### Screening crystals that contain cadmium for a target band gap

We have 8 crystals that contain cadmium and want one with a band gap of 1.106 eV, allowing 0.040 eV. Calculations with optB88-vdW in VASP are made for one candidate at a time. Before these calculations, the structures were relaxed with a different method, HSE06. Before any calculation, we already know the mean atomic mass of each candidate, as listed below.

```
candidate      structure  mean atomic mass (u)
CdCu2SiTe4         I-42m                 97.25
MgCd2Se3              Cc                 81.01
Mg5CdSe6              Cm                 58.98
MgCdSe2               Cm                 73.66
Mg2CdHg2Te5         C222                120.02
CdSe         zinc blende                 95.69
Mg2CdHg2Te5       C222_1                120.02
CdBr2           fluorite                 90.74
```

For crystals that contain cadmium, earlier results suggest that mean atomic mass and band gap mostly move in opposite directions. A candidate with a higher mean atomic mass is therefore likely to have a smaller band gap, and we choose accordingly.

Our first candidate, Mg2CdHg2Te5 (C222_1), has a band gap of 0.532 eV. The result is below the target. We therefore try CdCu2SiTe4, with a lower mean atomic mass of 97.25 u, and obtain 0.353 eV. The value for CdCu2SiTe4 lies further from the target, which the rule of thumb did not predict. So the mean atomic mass is not all that matters, and we go on. Since we are below the target, we choose a crystal with a lower mean atomic mass. MgCdSe2, at 73.66 u, gives 1.420 eV. By a straight-line estimate, we want a mean atomic mass of about 80.60 u. The remaining candidate closest to this is MgCd2Se3, at 81.01 u, and it gives 1.105 eV. This crystal meets the requirement, which completes the search.